On the biaxial strain in the (0001) plane required for a given Fermi velocity in TiAl (WC type)

The aim is to find the biaxial strain in the (0001) plane at which TiAl (WC type) has a Fermi velocity of 3.290 ×10⁵ m/s, to within 0.020 ×10⁵ m/s. Calculations were carried out with PBEsol in VASP 6.6.1. Results can be obtained at -3, -2, -1 and 0 %, but not at intermediate or further settings.

A first calculation at 0 % gives a value of 3.001 ×10⁵ m/s.

With the first run at the outermost setting and its value too low, only settings on the opposite side are left to consider. The next run, at -2 %, gives 3.182 ×10⁵ m/s.

Fitting a straight line to the two most recent points suggests about -3.2 %. The closest setting that can be used is -3 %, where the result is 3.302 ×10⁵ m/s.

This value meets the target within the tolerance, and the search is therefore complete.

The runs described above are listed below in the order in which they were carried out.

```
strain (%)  mean Fermi velocity (×10⁵ m/s)
0                                    3.001
-2                                   3.182
-3                                   3.302
```